Dependence of the in-plane stress of Al2Ga2InP5 (R3m) on biaxial strain in the (11-20) plane

For Al2Ga2InP5 (R3m), we seek the biaxial strain in the (11-20) plane giving an in-plane stress of 2.11 GPa, with a tolerance of 0.50 GPa, from PET-MAD-S 1.6 calculations carried out in UPET 0.3.1. Calculations are available only at -3, -1.5, +1.5 and +3 %.

At -1.5 %, the first calculation yields -2.48 GPa.

It is known that more stretching needs more tensile stress. As the result was too low, the search moved to +1.5 % and obtained 2.37 GPa.

With 2.37 GPa at +1.5 %, the target is met after two runs.

Between the runs, interpolation gives about +1.34 % for a value of exactly 2.11 GPa.